Out of 13 crystals that contain nickel, I want one whose density of states near the Fermi level comes to 0.668 states/eV per atom within 0.040 states/eV per atom. The calculations use r2SCAN in GPAW 26.7.0, and I do them for one candidate at a time. All structures used here had already been relaxed with LDA.

The mean atomic mass of each candidate is known in advance, as listed here.

| candidate | structure | mean atomic mass (u) |
|---|---|---|
| Ni4SiGe3 | Pm | 60 |
| NiSi2 | fluorite | 38 |
| TiAlNi2 | Heusler | 48 |
| NiMoSi | half-Heusler | 61 |
| NiPt | R-3m | 127 |
| NiCuRh2 | Cm | 82 |
| TaNiSi | half-Heusler | 89 |
| Co2NiCu | Cm | 60 |
| TiNiCu | I4mm | 57 |
| CoNi2Si6 | Immm | 38 |
| NiPt | CsCl type | 127 |
| Co3NiSi4 | R3 | 43 |
| NiPt | P4/mmm | 127 |

Earlier results for crystals that contain nickel show that those with a higher mean atomic mass mostly have a higher density of states near the Fermi level. I used this to guide the choice. Starting with Co3NiSi4, I obtain a density of states near the Fermi level of 0.371 states/eV per atom. Below the target, so next comes NiMoSi, whose mean atomic mass is higher at 61 u. It gives 0.480 states/eV per atom. A straight line through the last two points gives a target mean atomic mass of roughly 92 u. Among those left, TaNiSi is closest at 89 u, and its result is 0.667 states/eV per atom. That is within tolerance of the target, so this is the crystal the search was for.